For HfO2 (P4_2/mnm), we look for the strain along [100] under uniaxial stress at which the volume per atom equals 12.317 Å³ within 0.005 Å³. Each run uses WC in SIESTA 5.4.2. The setting must come from the list -3, -2, -1 and 0 %, as these are the only values at which a run is possible.

We begin at −1 % and obtain 12.384 Å³. So far the value is too high. Given that stretching a crystal usually gives it more volume, the search turns to −3 %, where the calculation yields 12.318 Å³. The result is close enough to the target of 12.317 Å³, so no further run is needed.